We sought the crystal among 13 crystals that contain gallium whose band gap is 1.09 eV, within 0.10 eV. The band gap was calculated for one candidate at a time with PBEsol in the unnamed code. For each candidate, the shortest interatomic distance has been calculated previously. The values are collected below.

```
candidate,structure,shortest distance (Å)
GaAgSe2,chalcopyrite,2.43
GaNi3,Cu3Au type,2.50
Ga2O3,R-3m,1.88
Ga2O3,corundum,1.93
GaNi,CsCl type,2.49
GaIr,CsCl type,2.62
GaSb,rock salt,2.85
Mn3GaC,Pm-3m,1.88
GaN,NiAs type,2.13
Ga2O3,Cmcm,1.95
GaAs,wurtzite,2.45
GaS,P6_3/mmc,2.31
GaMo4S8,F-43m,2.28
```

Among crystals that contain gallium, a larger shortest interatomic distance mostly goes with a smaller band gap, according to earlier results. We use this to guide the search. We started with Ga2O3 (Cmcm), which gave 1.48 eV. The last result exceeded the target. We therefore moved to a larger shortest interatomic distance and calculated GaN (2.13 Å), obtaining 1.21 eV. The last two results define a straight line that reaches the target at a shortest interatomic distance of about 2.21 Å. The nearest remaining candidate, GaMo4S8 with 2.28 Å, gave 0.00 eV. The search ended without a match. Given the results so far and the rule that guided the search, the wanted crystal should have a shortest interatomic distance between 2.13 Å and 2.28 Å. None of the untried candidates falls within this interval. The closest result was that of GaN, at 1.21 eV.